# A wanted formation energy among crystals that contain scandium

Which of 10 crystals that contain scandium has a formation energy of -1.719 eV/atom, within 0.090 eV/atom? We calculate the formation energy with r2SCAN in GPAW, one candidate at a time. The mean nearest-neighbour distance of each candidate is known from earlier calculations and appears below.

| candidate | structure | mean nearest-neighbour distance (Å) |
|---|---|---|
| LuSc2AlN4 | I-4m2 | 2.171 |
| Sc2SiGeO7 | Cm | 1.754 |
| ScZr3S4 | Pm-3m | 2.609 |
| ScTlF4 | P4/mmm | 2.184 |
| ScTaO4 | I4_1md | 1.980 |
| ScAlGaN3 | P3m1 | 2.111 |
| Sc2Al2InN5 | C2/c | 2.099 |
| LaScNb2O8 | I-4 | 1.943 |
| MgSc2Ga2 | P4/mbm | 2.709 |
| ScCuS2 | P3m1 | 2.347 |

Among crystals that contain scandium, earlier results show that a larger mean nearest-neighbour distance mostly goes with a higher formation energy. This guides the choice. We start with ScTlF4. Its formation energy comes out as -3.446 eV/atom. That is too low, so the next candidate has a larger mean nearest-neighbour distance: ScZr3S4, at 2.609 Å. It gives -1.727 eV/atom. That is within the tolerance, so this crystal is the one sought. The search stops here.